**Matching a wanted mean nearest-neighbour distance in Sr4Cd4Pb3Te3 (Cm) by changing the biaxial strain in the (001) plane**

You want to know what biaxial strain in the (001) plane brings the mean nearest-neighbour distance of Sr4Cd4Pb3Te3 (Cm) to 3.0843 Å, give or take 0.0010 Å. I find out with PBE in the unnamed plane-wave code. The available runs cover -4.5, -3, -1.5 and 0 %, with nothing in between.

Starting at 0 %, I get a value of 3.1087 Å.
The value so far is too high. Since stretching a crystal usually moves its atoms apart, I move to -1.5 %, which gives 3.1001 Å.
The linear estimate from the last two runs puts the target at about -4.3 %. At -4.5 %, the closest setting I can use, the value is 3.0847 Å.
This meets the target 3.0843 Å within the tolerance, so no further runs are needed.